The search covers 9 films with (11-20) faces that contain sulfur. Its aim is an ionisation energy of 6.2 eV, within 0.1 eV. Each step is one calculation with PBEsol in Quantum ESPRESSO 7.5.

Each candidate has a band gap from earlier calculations. These values are collected in the table.

| candidate | crystal structure | film | band gap (eV) |
|---|---|---|---|
| Zn4CdS5(11-20) | R3m | 3.8 Å | 2.7 |
| Ge4SnTe4S(11-20) | R3m | 4.2 Å | 0.7 |
| Ba2SO(11-20) | R-3m | 4.1 Å | 2.3 |
| Pb2TeS(11-20) | R-3m | 8.7 Å | 1.0 |
| LiScS2(11-20) | P-6m2 | 8.7 Å | 1.5 |
| CdHgS2(11-20) | P3m1 | 4.2 Å | 1.8 |
| MgZn3Se2S2(11-20) | P3m1 | 7.8 Å | 2.4 |
| Cd4As2S(11-20) | P3m1 | 4.4 Å | 1.8 |
| SnPbSeS(11-20) | R3m | 4.2 Å | 1.3 |

Earlier results for films with (11-20) faces that contain sulfur show a trend. Those with a larger band gap mostly have a higher ionisation energy. This guides the choice of candidate. The calculation for CdHgS2(11-20) comes first. Its ionisation energy is 5.9 eV. The result falls short. Next comes Ba2SO(11-20), with a larger band gap of 2.3 eV. The calculation gives 3.8 eV. The result for Ba2SO(11-20) moved away from the target. This runs against the rule of thumb. So the band gap is not all that counts. The search goes on. A result that is too low calls for a larger band gap. The candidate Zn4CdS5(11-20) has 2.7 eV. It yields 6.2 eV. This result meets the target of 6.2 eV. The search ends with this crystal.